Search over share of Ge replaced by Si for a target density of NbCoGe (half-Heusler)

At which share of Ge replaced by Si does the density of NbCoGe (half-Heusler) come to 7.671 g/cm³, within 0.070 g/cm³? I used PBEsol calculations in VASP 6.6.1 to find out. The answer has to come from runs at 0, 25, 50, 75 and 100 %, as I cannot run at any other setting.

My first run was at 100 %, and the result is 6.909 g/cm³. My first run used a setting at one end of the range, and its value came out too low. That leaves only the settings on one side, so I ran 75 % next. It gives 7.270 g/cm³. A straight line through the two latest runs points to about 47 %. The nearest available setting is 50 %, where I obtained 7.624 g/cm³. This is within the tolerance, so I ended the search here.

The following table repeats each run described above, in the sequence in which it was made.

| share replaced (%) | density (g/cm³) |
|---|---|
| 100 | 6.909 |
| 75 | 7.270 |
| 50 | 7.624 |